# A crystal with the wanted volume per atom among crystals of space group Pm that contain oxygen

The question is which of 16 crystals of space group Pm that contain oxygen has a volume per atom of 12.83 Å³, within 0.30 Å³. I calculate the volume per atom with r2SCAN in VASP 6.6.1, one candidate at a time. I start from the known mean atomic mass of the candidates, listed here.

\begin{tabular}{lr}
\hline
candidate & mean atomic mass (u) \\
\hline
LaLuY2O6 & 58.8 \\
HfTi2SiO8 & 35.9 \\
Ba2SrTi3O9 & 43.3 \\
Hf2WMoO10 & 56.9 \\
ZrSi2GeO8 & 29.0 \\
K2Y2S3O & 46.0 \\
Mg2Zn5CdO8 & 38.5 \\
TiSi2GeO8 & 25.4 \\
ZrWO5 & 50.7 \\
HfSi2GeO8 & 36.3 \\
Nb2SnPb3O9 & 71.3 \\
MgZn6CdO8 & 41.1 \\
ZrSi2SnO8 & 32.8 \\
MgZn2GaInO6 & 39.6 \\
ZrHf2SiO8 & 50.4 \\
K8SiSn3O12 & 37.0 \\
\hline
\end{tabular}

I let earlier results for crystals of space group Pm that contain oxygen guide the choice. In those, the volume per atom is mostly larger where the mean atomic mass is higher.

First comes MgZn6CdO8. Its volume per atom is 12.39 Å³. The value is too low. Next is Ba2SrTi3O9, with a higher mean atomic mass of 43.3 u, and it gives 12.63 Å³. Ba2SrTi3O9 comes out at 12.63 Å³, close enough to 12.83 Å³, after two runs.